At which strain along [0001] under uniaxial stress does the Fermi velocity of NiSb (NiAs type) come to 6.03 ×10⁵ m/s, within 0.03 ×10⁵ m/s? This was answered with PBEsol calculations in VASP. Runs were possible only at -3, -1.5, 0, +1.5 and +3 %.

At 0 %, the first run gave 6.21 ×10⁵ m/s.

One run above the target left the direction open, so the next was made at +3 %. It gave 6.55 ×10⁵ m/s.

From a straight line through the last two points, the target lay at about -1.6 %. A run at the nearest available setting, -1.5 %, returned 6.04 ×10⁵ m/s.

As this lay within the tolerance, the search stopped here, having used three runs.

All runs described above are listed below in the order in which they were made.

| strain (%) | mean Fermi velocity (×10⁵ m/s) |
|---|---|
| 0 | 6.21 |
| 3 | 6.55 |
| -1.5 | 6.04 |